Among 10 carbon-doped crystals that contain nitrogen, the aim is to find a crystal with a substitution energy of 1.591 eV, within 0.090 eV. The calculations use PBEsol in the unnamed plane-wave code and treat one candidate at a time.

Earlier calculations provide the change in volume per atom for every candidate, as listed in the table.

| candidate | crystal structure | defect | change in volume (%) |
|---|---|---|---|
| HfTaNb4N6 | Amm2 | C-doped, cell of 24 atoms | 0.368 |
| Li3N | P6/mmm | C-doped, cell of 32 atoms | 2.592 |
| Ca4In2N | I4_1/amd | C-doped, cell of 28 atoms | 1.986 |
| Hf3Nb5N8 | Pmm2 | C-doped, cell of 32 atoms | 0.318 |
| Ge3N4 | I-43d | C-doped, cell of 28 atoms | 1.053 |
| Co3CuN | Pm-3m | C-doped, cell of 40 atoms | 0.019 |
| AlIn5N6 | P3m1 | C-doped, cell of 36 atoms | 0.376 |
| Zr5HfN6 | P2/m | C-doped, cell of 24 atoms | 0.660 |
| Si3N4 | I-43d | C-doped, cell of 28 atoms | 1.192 |
| Y2ScInN4 | P4mm | C-doped, cell of 32 atoms | 0.659 |

Among carbon-doped crystals that contain nitrogen, a larger change in volume per atom has mostly gone with a higher substitution energy in earlier results, and the search uses this as a guide.

C-doped AlIn5N6 is calculated first. Its substitution energy is 3.141 eV. The result lies above the target. The next candidate therefore has a smaller change in volume per atom: C-doped Co3CuN, at 0.019 %, which gives 0.854 eV. A straight line through the last two results puts the target at a change in volume per atom of about 0.134 %. Of the candidates left, C-doped Hf3Nb5N8 comes nearest (0.318 %), and it gives 1.584 eV. With this, the search has found the crystal it was looking for after three runs.